One of 11 crystals that contain gold with a bulk modulus of 106.6 GPa, within a tolerance of 4.0 GPa, is sought. The candidates are calculated in turn with PET-OMat-S, using UPET 0.3.1.

From earlier calculations, the formation energy is known for each of the candidates. The table below gives these values.

```json
[
  {"candidate": "Cu2AuSn", "structure": "P4/mmm", "formation energy (eV/atom)": -0.0083},
  {"candidate": "CuAuPd2", "structure": "P3m1", "formation energy (eV/atom)": -0.0461},
  {"candidate": "CoCuAuSn", "structure": "P3m1", "formation energy (eV/atom)": 0.1463},
  {"candidate": "Fe2Ni3Au3", "structure": "Pmmm", "formation energy (eV/atom)": 0.1013},
  {"candidate": "Au5Sb", "structure": "R32", "formation energy (eV/atom)": 0.0148},
  {"candidate": "CoAuTe4", "structure": "P2_1/c", "formation energy (eV/atom)": -0.1067},
  {"candidate": "ZnAu3", "structure": "Cu3Au type", "formation energy (eV/atom)": -0.1467},
  {"candidate": "AuIrSe2", "structure": "R-3m", "formation energy (eV/atom)": -0.2116},
  {"candidate": "Na3AuCl4", "structure": "I4/mmm", "formation energy (eV/atom)": -1.4523},
  {"candidate": "Ni3CuAu2Sn6", "structure": "P-3m1", "formation energy (eV/atom)": -0.2022},
  {"candidate": "Cd2Au3Pd2Si3", "structure": "P2/m", "formation energy (eV/atom)": -0.1650}
]
```

Earlier results for crystals that contain gold show that those with a higher formation energy mostly have a higher bulk modulus. This is used to guide the choice of candidates. The first candidate is Ni3CuAu2Sn6, for which a bulk modulus of 92.1 GPa is obtained. This result is too low, so a crystal with a higher formation energy is taken next: CuAuPd2, with a formation energy of −0.0461 eV/atom. It gives 151.1 GPa. A straight line through the last two results places the target at a formation energy of about −0.1638 eV/atom. Of the candidates left, Cd2Au3Pd2Si3 comes nearest, with −0.1650 eV/atom, and it gives 104.3 GPa. This crystal is therefore the one that was sought, and the search ends.